Here we have 15 films that contain aluminium, and we want the one whose band gap is 2.178 eV, within 0.100 eV. We'll compute band gap candidate by candidate with r2SCAN in the unnamed code. Earlier calculations give us the mean nearest-neighbour distance for each candidate, listed here:

| candidate | crystal structure | film | mean nearest-neighbour distance (Å) |
|---|---|---|---|
| AlAgSe2(110) | I-42d | 8.5 Å | 2.4119 |
| AlBSb2(11-20) | R3m | 8.1 Å | 2.3645 |
| Al3Ru4Mo(100) | I4/mmm | 4.2 Å | 2.5112 |
| Al2CS(11-20) | R3m | 10.4 Å | 2.0005 |
| MgAlInO4(11-20) | R3m | 6.6 Å | 1.9012 |
| AlGa2SbAs2(11-20) | P3m1 | 4.1 Å | 2.4309 |
| GaAlP2(110) | Pmc2_1 | 10.0 Å | 2.3145 |
| ZnAlPS(11-20) | R3m | 9.6 Å | 2.2939 |
| Al2S3(10-10) | R-3c | 3.5 Å | 2.2763 |
| AlCu(100) | C2/m | 8.9 Å | 2.4528 |
| Al6Cu3Ir(11-20) | P3m1 | 6.2 Å | 2.4603 |
| AlGaTeO6(100) | P-42_1m | 4.6 Å | 1.8000 |
| TiAl4(11-20) | R-3m | 7.3 Å | 2.7318 |
| Al3CoRhRu(010) | Amm2 | 8.3 Å | 2.4975 |
| Al2CoIr(110) | Heusler | 8.3 Å | 2.4799 |

Looking at earlier results for films that contain aluminium, we see that a larger mean nearest-neighbour distance usually comes with a smaller band gap. That tells us where to look. The first candidate is TiAl4(11-20), which gives 0.000 eV. This is too low. A crystal with a smaller mean nearest-neighbour distance is next. This is Al2S3(10-10), with a mean nearest-neighbour distance of 2.2763 Å. It gives 3.486 eV. A straight line through the last two results puts the target at a mean nearest-neighbour distance of about 2.4472 Å. The closest remaining candidate is AlCu(100), at 2.4528 Å, and it gives 0.000 eV. Fitting a straight line through the last two results, we'd want a mean nearest-neighbour distance of roughly 2.3425 Å. AlBSb2(11-20) comes closest among the rest at 2.3645 Å. It gives 0.585 eV. Too low. Next is ZnAlPS(11-20), whose mean nearest-neighbour distance is smaller at 2.2939 Å, and it gives 2.137 eV. That's within the tolerance of the target, so we have found our crystal.